The search concerned 14 crystals that contain oxygen. A density of 6.955 g/cm³, with a tolerance of 0.100 g/cm³, was to be found, and the candidates were calculated one at a time at the LDA level with VASP. The table below gives the previously known mean atomic mass of each candidate.

| candidate | mean atomic mass (u) |
|---|---|
| WPb3O6 (Fm-3m) | 90.14 |
| CaCdO2 (P4/mmm) | 46.12 |
| MgZrO3 (P4mm) | 32.71 |
| Ca2ZrPbO6 (P4/mmm) | 47.46 |
| Ti2SnPbO6 (P4/mmm) | 51.76 |
| ScTaO4 (Pc) | 48.32 |
| Zr2GeSnO8 (Immm) | 41.81 |
| KNbO3 (P4mm) | 36.00 |
| Ti3SnO8 (P3m1) | 32.53 |
| ZrAl2PbO6 (R32) | 44.84 |
| SiSn3O8 (Immm) | 42.68 |
| ScAlO3 (cubic perovskite) | 23.99 |
| Sr3ZrTi2O9 (Cmmm) | 39.59 |
| La3YO6 (Pm) | 60.16 |

The selection is guided by earlier results for crystals that contain oxygen, in which a higher mean atomic mass mostly went with a higher density.

The first candidate was MgZrO3, for which a density of 4.025 g/cm³ was obtained.

Since the last result was too low, a candidate with a higher mean atomic mass was taken. For La3YO6 (60.16 u), 6.702 g/cm³ was obtained.

The value falls short of the target. Accordingly, WPb3O6, whose mean atomic mass is higher at 90.14 u, was calculated next and yielded 9.791 g/cm³.

The search was ended without a match. From the results obtained so far and the rule by which the search was guided, the mean atomic mass of the wanted crystal is expected to lie between 60.16 u and 90.14 u, but none of the untried candidates falls in that interval. The closest result was obtained for La3YO6, with 6.702 g/cm³.